**Thickness of a film with (11-20) faces required for a target electron affinity in ZnCd3Se4 (P3m1)**

Calculations with LDA in CP2K determine the thickness of a film with (11-20) faces at which ZnCd3Se4 (P3m1) has an electron affinity of 4.34 eV, to within 0.03 eV. Structures: relaxed with PBEsol prior to these calculations. Runs are available only at 4.2, 6.3, 8.4 and 10.5 Å.

Run 1 at 4.2 Å yields 3.77 eV.

The first run used the setting at one end of the range, and its value came out too low. That leaves only the settings on one side, so 8.4 Å is tried next. It gives 4.32 eV. The result lies within tolerance. Total: two runs.